We search among 16 crystals that contain silver for one with a maximum zone-centre phonon frequency without LO shift of 277 cm⁻¹ within 20 cm⁻¹, computing one candidate after the other with PBEsol in Quantum ESPRESSO 7.5.

From earlier calculations we already know the volume per atom of every candidate. The table collects these values.

| candidate | volume per atom (Å³) |
|---|---|
| TaAgO3 (cubic perovskite) | 12.359 |
| Ag3Sn (Cu3Au type) | 18.028 |
| LiAgS (half-Heusler) | 17.084 |
| AgBr (wurtzite) | 28.991 |
| AgGaS2 (I-42d) | 20.956 |
| AgCl (CsCl type) | 18.465 |
| Ag2WO4 (spinel) | 14.240 |
| NaAgF2 (P4/mmm) | 13.994 |
| Li2AgSn (F-43m) | 16.904 |
| BaAgAs (P-6m2) | 27.000 |
| ScAgO2 (R-3m) | 13.484 |
| AgMo (Pmma) | 15.791 |
| LiAgPtSn (F-43m) | 16.273 |
| ZnAgSb (half-Heusler) | 21.272 |
| TiInAg2 (Heusler) | 17.493 |
| AgI (wurtzite) | 33.538 |

To choose candidates, we use a trend from earlier results: among crystals that contain silver, a larger volume per atom mostly comes with a lower maximum zone-centre phonon frequency without LO shift.

The first candidate is Li2AgSn, and its maximum zone-centre phonon frequency without LO shift comes out as 345 cm⁻¹. The value lies above the target, so the next candidate has a larger volume per atom: AgCl at 18.465 Å³, giving 78 cm⁻¹. A straight line through the last two results places the target at a volume per atom of about 17.302 Å³. Among the remaining candidates, TiInAg2 comes nearest, with 17.493 Å³, and gives 181 cm⁻¹. Since the value is too low, we choose LiAgS, with a smaller volume per atom of 17.084 Å³, and obtain 274 cm⁻¹. With this the target 277 cm⁻¹ is reached, and this crystal is our answer. The search uses four runs.